Finding the thickness of a film with (100) faces that gives ZrSiO4 (I-4m2) a chosen mean nearest-neighbour distance

The task was to set the thickness of a film with (100) faces so that ZrSiO4 (I-4m2) had a mean nearest-neighbour distance of 1.7750 Å, within 0.0010 Å. Calculations with PBE in CP2K answered it. The available settings were 3.7, 5.6, 7.4 and 9.3 Å. No others could be used.

The first run was at 9.3 Å. It gave 1.8269 Å. The first run had used the setting at one end of the range. Its result was too high. Only settings on one side were left. The next was 7.4 Å. It gave 1.8115 Å. We had moved the right way, though not enough. A run at 3.7 Å gave 1.7748 Å. This was within the tolerance. The search stopped.